The aim is to find a crystal among 13 crystals of two elements whose minimum direct gap is 3.917 eV, accurate to 0.100 eV. Candidates are run one at a time with revTPSS in VASP. Structures were not relaxed in these runs but taken from a prior relaxation with r2SCAN. Below, each candidate is listed with its known mean atomic mass.

```
candidate           mean atomic mass (u)
Al2O3 (C2/m)                       20.39
GeO2 (Cc)                          34.88
Ga2O3 (Ia-3)                       37.49
GeC (P3m1)                         42.32
SiGe11 (Cm)                        68.92
SiSn (zinc blende)                 73.40
V2O5 (Pmmn)                        25.98
ZnS (R3m)                          48.72
Nb2O5 (Pbam)                       37.97
In2O3 (Ia-3)                       55.53
GeC (wurtzite)                     42.32
ZrO2 (P2_1/c)                      41.07
SiC (R3m)                          20.05
```

The choice is guided by earlier results for crystals of two elements, in which candidates with a higher mean atomic mass mostly have a smaller minimum direct gap.

The first candidate is GeC (P3m1), and its minimum direct gap comes out as 3.180 eV. This is below the target, so we move to a crystal with a lower mean atomic mass, namely GeO2 (34.88 u), which gives 3.867 eV. That matches the target of 3.917 eV, and the search stops after two runs.